**Finding the biaxial strain in the (001) plane that gives AlCu (C2/m) a chosen density**

For AlCu (C2/m), the task is to find the biaxial strain in the (001) plane at which the density equals 5.53 g/cm³ to within 0.02 g/cm³. The runs below are EAM calculations done in LAMMPS. Keep in mind that the settings are fixed in advance. Only -2.4, -1.2, 0, +1.2 and +2.4 % can be used.

The first run, at 0 %, gives 5.59 g/cm³. We know that stretching a crystal usually lowers its density. With the current value too high, this points to +2.4 % as the next setting, which gives 5.44 g/cm³. A straight line through the last two runs reaches the target at about +1.0 %. The nearest available setting is +1.2 %, which gives 5.52 g/cm³. Since this is close enough to 5.53 g/cm³, the search is complete.